To find the strain along [010] under uniaxial stress at which Li5PS4Cl2 (Amm2) has a band gap of 2.520 eV (within 0.010 eV), calculations were run with PBEsol using GPAW. The settings covered by the runs are -4.5, -3, -1.5 and 0 %. No other settings can be checked with this data.

At 0 %, the first calculation gives 2.583 eV. The search started at one end of the available settings. That first value is too high, so the remaining candidates all lie on one side, and -3 % comes next. Its result is 2.454 eV. The last two runs define a straight line that meets the target at about -1.5 %. The nearest setting available is -1.5 %, where the calculation gives 2.519 eV. That lies close enough to the target of 2.520 eV, so no further runs are needed.